**Selection among crystals of three elements by maximum atomic spin moment**

Among 11 crystals of three elements, one with a maximum atomic spin moment of 7.1 μB, within 0.2 μB, is sought. Calculations use PBE+U in VASP, one candidate per run.

Volume per atom for each candidate, from earlier calculations:

| candidate | volume per atom (Å³) |
|---|---|
| Eu2Ru5Ge9 (I4/mmm) | 17.08 |
| EuLu2O4 (Pnma) | 14.00 |
| Rb3CoO3 (P2_1/c) | 20.75 |
| Ca4GdAu2 (P-1) | 31.52 |
| V8TlO13 (P1) | 11.77 |
| Eu4Ga16Co3 (P4/mmm) | 18.69 |
| Ca3Cr2O6 (I4/mmm) | 12.84 |
| K3Mn2F7 (I4/mmm) | 16.50 |
| Fe2GeO5 (Cmc2_1) | 11.20 |
| Gd4Ni2Sn5 (C2/m) | 24.13 |
| VGa3O6 (R3) | 10.29 |

The choice of candidate follows a trend seen in earlier results for crystals of three elements. There, a larger volume per atom mostly comes with a larger maximum atomic spin moment.

1. The first candidate is Ca3Cr2O6, with a maximum atomic spin moment of 2.9 μB.
2. To raise the value, a crystal with a larger volume per atom is taken: Gd4Ni2Sn5, at 24.13 Å³. Its result is 7.0 μB.

This crystal is the one sought. The search is complete.